This memo reports a search for the pressure at which In (I4/mmm) has a Fermi velocity of 14.367 ×10⁵ m/s, to within 0.080 ×10⁵ m/s. All runs use PBE in VASP. Only the following settings can be checked: 0, 2, 4 and 8 GPa.

The first run, at 2 GPa, gives 14.863 ×10⁵ m/s. Too high. With only one point the direction is unclear, so 0 GPa was tried next, giving 14.316 ×10⁵ m/s. Since this is within tolerance, the search ends after two runs.